Search over biaxial strain in the (10-10) plane for a wanted density of Sn2Pb3Se3S2 (R-3m)

At which biaxial strain in the (10-10) plane does the density of Sn2Pb3Se3S2 (R-3m) reach 6.91 g/cm³ within 0.01 g/cm³? Determined by calculations with PET-MAD-S 1.6 in UPET. Runs are possible only at 0, +1, +2 and +3 %.

Starting at 0 %, the result is 6.97 g/cm³. It is known that stretching a crystal usually lowers its density. With the value too high, this favours +1 %, which gives 6.91 g/cm³. That matches 6.91 g/cm³ within tolerance, and the search stops here, after two runs.